Using PBE in CP2K 2026.2, we determine at which biaxial strain in the (001) plane the density of ZrCS (C2/m) comes to 4.819 g/cm³, within 0.010 g/cm³. The data set covers the settings -2, -1, 0, +1 and +2 % and no others.

A first calculation at 0 % yields 4.878 g/cm³. The value so far is too high. Since stretching a crystal usually lowers its density, the next setting to try is +1 %, which gives 4.813 g/cm³. That result is close enough to the target of 4.819 g/cm³, and no further runs are needed. An interpolation between the runs puts the exact value of 4.819 g/cm³ at about +0.91 %.